Aim: find the strain along [110] under uniaxial stress at which ZrPtGe (half-Heusler) has a volume per atom of 19.028 Å³, within 0.010 Å³. Calculations with PBEsol in Quantum ESPRESSO. The calculations can be done at -3, -2, -1 and 0 % and at no other settings.

The first calculation, at 0 %, yields 19.225 Å³. With the value too high, −1 % is taken next, since stretching a crystal usually gives it more volume. Obtained: 19.155 Å³.

The last two runs, joined by a straight line, put the target near −2.8 %. At −3 %, the nearest setting, the result is 19.026 Å³. That meets the target 19.028 Å³ within tolerance. Search stopped after three runs.